At which share of Se replaced by Te does the density of HfSe2 (CdI2 type) reach 7.382 g/cm³, within 0.020 g/cm³? Calculations with rVV10 in the unnamed plane-wave code answer this. Runs could be performed at 0, 25, 50, 75 and 100 % and at no other settings.

A first calculation at 0 % gives 7.227 g/cm³. With the first run placed at the extreme end of the range and its result too low, the search could only move in one direction. 50 % was therefore tried next, giving 7.394 g/cm³. The result falls within the tolerance, which concluded the search. Between the runs, interpolation gives about 46.4 % as the point where 7.382 g/cm³ is reached exactly.